**The mean nearest-neighbour distance of crystals of three elements: a targeted screening**

The task is to find, among 10 crystals of three elements, a crystal with a mean nearest-neighbour distance of 2.073 Å to within 0.020 Å. Each candidate is calculated in turn with PBE in VASP.

The following table collects the mean atomic mass, which is known in advance for all candidates.

```
candidate         mean atomic mass (u)
Si3Ge7Sn2 (P3m1)                    69
EuAl2In2 (Imm2)                     87
MnZnCl4 (Cmmm)                      44
Zn7Se3S4 (R3m)                      59
CdSnO2 (Cm)                         66
GeSn2N4 (P2_1/m)                    52
GaIn3N4 (P-43m)                     59
Mg5CuO6 (P2/m)                      23
NaLiC2 (C2/c)                       13
AlNi2Cu3 (Pm)                       56
```

Among crystals of three elements, a higher mean atomic mass has mostly gone with a larger mean nearest-neighbour distance in earlier results, which helped direct the search.

The first calculation, for Zn7Se3S4, yields 2.388 Å.

The value exceeds the target, so the next candidate has a lower mean atomic mass. This is Mg5CuO6, with 23 u, and it gives 2.070 Å.

That places it within the tolerance, and the search concludes after two runs.